**Which pressure gives the density we want for BiVO4 (I4_1/a)**

We want the pressure at which BiVO4 (I4_1/a) has a density of 7.16 g/cm³, to within 0.02 g/cm³. To find it we run r2SCAN in the unnamed plane-wave code at several settings. Runs are possible only at -2, -1, 0, 0.9, 2.1, 9, 22.5 and 30 GPa.

A first calculation at 0.9 GPa yields 7.10 g/cm³. The value so far is too low. Since pressure raises the density, the next setting to try is 2.1 GPa, which gives 7.16 g/cm³. This is close enough to the target of 7.16 g/cm³, and the search stops after two runs.